## Searching crystals that contain iodine for a given maximum zone-centre phonon frequency without LO shift

Among 12 crystals that contain iodine, we seek a maximum zone-centre phonon frequency without LO shift of 165.8 cm⁻¹, allowing a deviation of 5.0 cm⁻¹. Calculations with LDA in CP2K proceed one candidate at a time. The following table lists the mean atomic mass of each candidate, which is known beforehand.

| candidate | structure | mean atomic mass (u) |
|---|---|---|
| Cr2AsIBr2 | Pmm2 | 77.6 |
| Cr2SbIBr2 | Pmm2 | 85.4 |
| YBiI6 | R3 | 132.4 |
| AsTeI | P3m1 | 109.8 |
| InI | Cmcm | 120.9 |
| Zn2SbI | P3m1 | 94.9 |
| GaCuI4 | C2/m | 106.8 |
| La2I3F3 | Amm2 | 89.4 |
| ScAgI4 | P2/m | 110.1 |
| CdPbI4 | R-3m | 137.9 |
| LaYGeI2 | R3m | 110.8 |
| Ca2SbI | R-3m | 82.2 |

The choice of the next candidate follows a trend seen in earlier results for crystals that contain iodine: a higher mean atomic mass mostly comes with a lower maximum zone-centre phonon frequency without LO shift.

For AsTeI, our first candidate, the calculation yields 221.6 cm⁻¹.

Since the result exceeds the target, the next candidate has a higher mean atomic mass. We take YBiI6 (132.4 u) and find 178.4 cm⁻¹.

This result is too high, so we turn to a crystal with a higher mean atomic mass: CdPbI4, whose mean atomic mass is 137.9 u. It gives 143.6 cm⁻¹.

After three runs, the search ends without a match. The results so far, together with the rule that guides the search, place the wanted crystal at a mean atomic mass between 132.4 u and 137.9 u, but none of the untried candidates falls in that range. The closest result belongs to YBiI6, at 178.4 cm⁻¹.